Among 8 crystals of space group P2_1 that contain oxygen, one with a maximum zone-centre phonon frequency without LO shift of 1019.2 cm⁻¹, within 10.0 cm⁻¹, was sought. Candidates were calculated one after another with PET-OMat-S in UPET 0.3.1. For all candidates, the mean atomic mass was known beforehand:

```
candidate  mean atomic mass (u)
SiGeO4                       27
WTeO6                        51
WSeO6                        45
HfMoO4                       56
WMoO6                        47
HfVO4                        49
CrWO6                        41
HfNbO4                       56
```

The search drew on earlier results for crystals of space group P2_1 that contain oxygen, in which a higher mean atomic mass mostly coincided with a lower maximum zone-centre phonon frequency without LO shift.

The first candidate was HfMoO4, with a calculated maximum zone-centre phonon frequency without LO shift of 733.8 cm⁻¹. Since the value fell short of the target, CrWO6 was chosen for its lower mean atomic mass of 41 u. Its result was 1022.2 cm⁻¹. The match was found here, after two runs.